The task is to find, among 12 crystals of space group F-43m that contain palladium, one with a minimum optical phonon frequency within 2.0 cm⁻¹ of 130.9 cm⁻¹. Each candidate requires a separate PET-MAD-S 1.6 calculation in UPET. The mean atomic mass of each candidate is already known and is listed below.

```
candidate  mean atomic mass (u)
Li2InPd                   58.78
AlAg2Pd                   87.29
LiCdPdSn                  86.12
Zn2AlPd                   66.04
Li2GaPd                   47.51
Cu4PdSn                   79.89
InCuAgPd                  98.16
TiAgPdSi                  72.56
TiAlAgPd                  72.28
Li2AlPd                   36.82
TiInAgPd                  94.24
CuAgPdGe                  87.62
```

Earlier results for crystals of space group F-43m that contain palladium show that those with a higher mean atomic mass mostly have a lower minimum optical phonon frequency. This guides the choice of the next candidate. Run 1: Li2GaPd, 151.2 cm⁻¹. Too high. Next: Li2InPd, with a higher mean atomic mass (58.78 u). Result: 136.8 cm⁻¹. A linear estimate gives about 63.40 u for the mean atomic mass required. Among the candidates not yet calculated, Zn2AlPd is closest at 66.04 u. Its result is 99.3 cm⁻¹. Outcome after three runs: no match. Expected range of mean atomic mass, from the results and the search rule: 58.78 u to 66.04 u. Untried candidates in this range: none. Closest result: Li2InPd, at 136.8 cm⁻¹.